### The pressure at which Sn3As4 (P-43m) reaches a target band gap

Which pressure gives Sn3As4 (P-43m) a band gap of 0.45 eV, within 0.01 eV? We address this with PBEsol calculations in VASP 6.6.1. Calculations are available only at 0, 1, 2 and 3 GPa.

The initial setting is 2 GPa. It yields 0.35 eV. This is below the target. We probe a second setting, 0 GPa, to find the trend. The result is 0.45 eV. The search is complete after two runs, as this result lies within the tolerance.